At which biaxial strain in the (10-10) plane does the mean nearest-neighbour distance of TaVMo2C4 (R3m) reach 2.087 Å, within 0.002 Å? This section answers the question with PET-OMAD-S calculations in UPET 0.3.1. Keep in mind that the settings are fixed in advance. Only -4.5, -3, -1.5 and 0 % can be used.

A first calculation at 0 % yields 2.131 Å. At this point the value is too high. It is known that stretching a crystal usually moves its atoms apart, so the search moves to -1.5 %. The result there is 2.114 Å.

From the last two runs, a linear estimate gives about -3.9 %. The run at -4.5 %, the nearest setting available, yields 2.086 Å. Since this is close enough to 2.087 Å, the search is complete.